The surface energy should be 1.186 J/m², within 0.040 J/m². Candidates: 12 films that contain magnesium, calculated in turn with MACE-MPA-0 in MACE 0.3.16.

From earlier calculations, the mean nearest-neighbour distance of each candidate is known:

| candidate | crystal structure | film | mean nearest-neighbour distance (Å) |
|---|---|---|---|
| MgZn2P2(11-20) | P-3m1 | 5.9 Å | 2.465 |
| MgRh(110) | CsCl type | 4.4 Å | 2.663 |
| MgAl(10-10) | R-3m | 6.1 Å | 2.842 |
| KMgAs(11-20) | P6_3mc | 6.7 Å | 2.764 |
| MgZn5O6(10-10) | P31m | 14.8 Å | 1.970 |
| Mg4Zn3O7(100) | C2/m | 9.5 Å | 2.049 |
| Li2MgZrO4(100) | I-4m2 | 8.4 Å | 2.055 |
| Mg2ZnPd(110) | Heusler | 6.9 Å | 2.747 |
| MgPb(001) | Pmma | 5.3 Å | 3.192 |
| Mg2ZnCdO4(110) | P4mm | 6.6 Å | 2.090 |
| MgSn2O5(001) | Cmcm | 10.2 Å | 2.003 |
| MgGeO3(10-11) | R-3 | 4.1 Å | 1.909 |

Earlier results for films that contain magnesium show that those with a larger mean nearest-neighbour distance mostly have a lower surface energy. This guides the choice of the next candidate.

The first candidate is MgPb(001). Its surface energy comes out as 0.369 J/m². Below target. Next is Li2MgZrO4(100), with a smaller mean nearest-neighbour distance of 2.055 Å: 0.732 J/m². To bring the value up, MgGeO3(10-11) is chosen for its smaller mean nearest-neighbour distance (1.909 Å). Result: 1.186 J/m². This crystal is the one that was looked for, and the search ends.